## Finding a crystal of a chosen Young's modulus among crystals that contain titanium

A search is made among 13 crystals that contain titanium for a Young's modulus of 407.7 GPa, within 10.0 GPa. One candidate at a time is calculated, with PET-OMAD-S in UPET.

Known volume per atom of the candidates, from previous calculations:

```
candidate         structure  volume per atom (Å³)
HfTi3N4               Pm-3m                   9.9
TiTaAl8                P2/m                  16.3
Ti2Ta4WC7                Cm                  10.6
TiAlMo2              P4/mmm                  15.3
ZrTi4Nb3N8              R3m                  10.1
TiNiSi         half-Heusler                  14.0
TiNbH4               P4/mmm                   7.3
Ti6Ta5NbAl12         I4/mmm                  16.1
TiSi2                  Fddd                  13.8
Ti4C3N                Pm-3m                   9.7
TiCu6Mo                Pmm2                  12.4
Hf4TiTaNb2Si8          Cmmm                  16.2
TiTaGe2                Pmm2                  16.0
```

Previous results for crystals that contain titanium indicate that a larger volume per atom mostly comes with a lower Young's modulus. Candidates were chosen with this in mind.

First candidate: TiNiSi. Result: 239.0 GPa. To bring the result up, HfTi3N4 is calculated next, with a smaller volume per atom of 9.9 Å³. It gives 383.4 GPa. Linear estimate: a volume per atom of about 9.2 Å³. Nearest remaining candidate: Ti4C3N, at 9.7 Å³. Result: 414.1 GPa. The crystal sought has been found.